# Finding the biaxial strain in the (001) plane that gives Si2GeSnO8 (Pm) a target minimum direct gap

At which biaxial strain in the (001) plane does the minimum direct gap of Si2GeSnO8 (Pm) reach 2.173 eV, within 0.030 eV? I answer this with PBE calculations in CP2K 2026.2. The geometries used here had been relaxed with PBEsol in advance. My calculations cover -2, -1, 0, +1 and +2 % and nothing else.

The first run, at -2 %, gives 2.459 eV. At the extreme setting used first, the computed value is too high. The remaining settings lie on a single side, and -1 % is taken next. It gives 2.305 eV.

Drawing a straight line through the last two results, I expect the target at about -0.1 %. At 0 %, the nearest setting, I get 2.168 eV. This is within the tolerance, so I stopped after three runs.